I searched 10 crystals that contain germanium for a maximum zone-centre phonon frequency without LO shift of 264.5 cm⁻¹, allowing 20.0 cm⁻¹ either way, calculating one candidate at a time with PBEsol in Quantum ESPRESSO 7.5.

The table below lists the bulk modulus of each candidate, taken from earlier calculations.

| candidate | structure | bulk modulus (GPa) |
|---|---|---|
| HfVGe2 | P4/mmm | 118.8 |
| CsGeCl3 | R3m | 13.2 |
| GeS | R3m | 52.3 |
| ZrGeC2 | P3m1 | 149.3 |
| HfGeN2 | P4/mmm | 204.7 |
| GeO2 | Pa-3 | 257.7 |
| Si2GeSn | Pmm2 | 70.9 |
| NaGe3 | Cu3Au type | 56.0 |
| Hg2Ge | antifluorite | 54.9 |
| AlCuGe | half-Heusler | 93.3 |

Among crystals that contain germanium, the earlier calculations mostly pair a higher bulk modulus with a higher maximum zone-centre phonon frequency without LO shift. I applied this rule only to crystals that contain germanium when choosing the next candidate. I started with HfGeN2, whose maximum zone-centre phonon frequency without LO shift came out as 451.6 cm⁻¹. That is too high, so I moved to a crystal with a lower bulk modulus: ZrGeC2, at 149.3 GPa. It gave 668.2 cm⁻¹. ZrGeC2 did not follow the rule of thumb: its result moved away from the target. So the bulk modulus is only part of the picture, and the search continued. To bring the value down, I turned to a crystal with a lower bulk modulus. That was CsGeCl3, at 13.2 GPa, which gave 168.0 cm⁻¹. The last two results place the target at a bulk modulus of about 39.5 GPa on a straight line. Nearest among the remaining crystals is GeS (52.3 GPa), which gave 158.7 cm⁻¹. The result for GeS moved away from the target, against the rule of thumb, so the bulk modulus is not all that counts here. I carried on with the search regardless. To bring the value up, I turned to a crystal with a higher bulk modulus. That was AlCuGe, at 93.3 GPa, which gave 277.3 cm⁻¹. Since this result is within the tolerance, I stopped here. This is the crystal the search was for.